### Finding among crystals that contain oxygen a crystal with a given formation energy

The aim is to find, among 8 crystals that contain oxygen, a crystal with a formation energy of -3.52 eV/atom, accepted within 0.08 eV/atom. Each candidate is calculated separately with optB88-vdW, using VASP 6.6.1. The candidates are listed below together with their mean atomic mass, which does not need to be calculated.

```
candidate,structure,mean atomic mass (u)
Sr3GaO,Pm-3m,69.7
ZrHfSO,P3m1,79.4
YAlO3,P6_3/mmc,32.8
MgAs2O6,C2/m,30.0
Hf2SO,P-6m2,101.3
CdTiO3,R3c,41.7
AuBiO2,P4mm,109.5
CaTiO3,R3c,27.2
```

Earlier results for crystals that contain oxygen show that those with a higher mean atomic mass mostly have a higher formation energy. The next candidate is chosen with this in mind.

The first candidate is MgAs2O6, with a calculated formation energy of -1.63 eV/atom. Because the value is too high, the search turns to CaTiO3, which has a lower mean atomic mass (27.2 u). The calculation gives -3.50 eV/atom. This crystal is the one that was looked for, so the search ends here.